Using VASP 6.6.1 with PBEsol, I determine at which strain along [110] under uniaxial stress the minimum optical phonon frequency of SrB6 (Pm-3m) is 157 cm⁻¹, to within 1 cm⁻¹. My calculations are restricted to the settings -2.4, -1.6, -0.8 and 0 %, so I cannot evaluate any value in between.

My first calculation is at 0 %, with a result of 162 cm⁻¹. The first run, at the extreme end of the available settings, gave a result that was too high, so only the settings on one side of it remain. I continue with -0.8 %, which gives 157 cm⁻¹. This is within the tolerance, so I stop here.